Finding the right biaxial strain in the (0001) plane for the density of Zn3CdS4 (P3m1)

You wanted to know what biaxial strain in the (0001) plane brings the density of Zn3CdS4 (P3m1) to 4.232 g/cm³, give or take 0.007 g/cm³. I ran Stillinger-Weber calculations in LAMMPS 22 Jul 2025 to find out. We can run at -1, 0, +1 and +2 %, but not at anything in between or beyond those.

Starting at 0 %, I obtained 4.325 g/cm³. So far the value had come out too high. As stretching a crystal usually lowers its density, the sensible next step was +1 %, and that run gave 4.278 g/cm³. Fitting a straight line to the last two runs points to about +2.0 %. The run at +2 %, as close to that as the settings allow, gave 4.232 g/cm³. That falls within the tolerance, so no further runs were needed.